This section determines the pressure required for La4N2O3 (P-6m2) to reach a density of 6.467 g/cm³ within 0.020 g/cm³. All runs were performed in Quantum ESPRESSO 7.5 at the PBE level. Of all conceivable settings, runs are possible only at 0, 1.5, 3 and 4.5 GPa.

Starting at 0 GPa gave 6.335 g/cm³. Because pressure raises the density, a result that is too low indicates on which side the next setting lies. 3 GPa was therefore run, giving 6.508 g/cm³.

Since the target is bracketed by the runs at 0 GPa and 3 GPa, the next run was placed at 1.5 GPa, giving 6.423 g/cm³. Between 1.5 GPa and 3 GPa, two adjacent settings, the target of 6.467 g/cm³ is crossed, but neither result is close enough to it. The nearest value is 6.508 g/cm³, for 3 GPa. By linear interpolation, the target would be reached at about 2.3 GPa.